I want to know at which share of As replaced by Sb the formation energy of Al3GaAs3P (Pm) reaches -0.30 eV/atom, within 0.01 eV/atom. I answer this with r2SCAN calculations in the unnamed plane-wave code. The available runs cover 0, 33.3, 66.7 and 100 % and nothing in between.

I start at 33.3 % and get -0.48 eV/atom. The result lies below the target. I do not yet know which way to go, so I try 0 %, which gives -0.60 eV/atom.

Wrong direction. At 100 %, on the other side, the result is -0.31 eV/atom. This lies close enough to the target of -0.30 eV/atom, and I stopped after three runs.

For reference, here are all the runs from this entry, in the order they were made.

\begin{tabular}{lr}
\hline
share replaced (\%) & formation energy (eV/atom) \\
\hline
33.3 & -0.48 \\
0 & -0.60 \\
100 & -0.31 \\
\hline
\end{tabular}